Which share of Hg replaced by Cd brings HgTe (zinc blende) to the target Poisson's ratio?

The aim is to find the share of Hg replaced by Cd at which HgTe (zinc blende) reaches a Poisson's ratio of 0.3911, to within 0.0020. We use PET-OMAD-S calculations, run in UPET 0.3.1. We can only run the calculation at 0, 25, 50, 75 and 100 %.

At 25 %, the first run gives 0.3823. Too low so far. Since one run gives no direction, we add a run at 0 % and get 0.3921. That is inside the tolerance for a target of 0.3911, so we stop after two runs. Between the runs, an interpolation puts exactly 0.3911 at roughly 2.6 %.